## Locating the biaxial strain in the (0001) plane that yields a desired volume per atom for GaBPN (P3m1)

For GaBPN (P3m1), we vary the biaxial strain in the (0001) plane until the volume per atom matches 11.36 Å³ to within 0.04 Å³, calculated with LAK in VASP 6.6.1. Runs can be carried out only at -3.6, -2.4, -1.2 and 0 %, with no intermediate settings.

At 0 %, the initial calculation yields 12.11 Å³. The value obtained so far is too high. It is known that stretching a crystal usually gives it more volume, so the search moves to -2.4 % and obtains 11.59 Å³. The last two results, joined by a straight line, meet the target at roughly -3.5 %. At -3.6 %, the nearest setting, the calculation yields 11.34 Å³. This lies within the tolerance, and the search ends after three runs.